This section asks what share of Cd replaced by Zn brings the Debye temperature of CdTe (zinc blende) to 187.1 K. A tolerance of 3.0 K applies, and the calculations use PBEsol in Quantum ESPRESSO 7.5. Calculations are available only at 0, 25, 50, 75 and 100 %.

At 75 %, the first calculation gives 204.1 K. The result lies above the target. A single run gives no direction, so the next run is at 50 %. This yields 187.4 K. With this value the target is reached within the tolerance. The search is complete.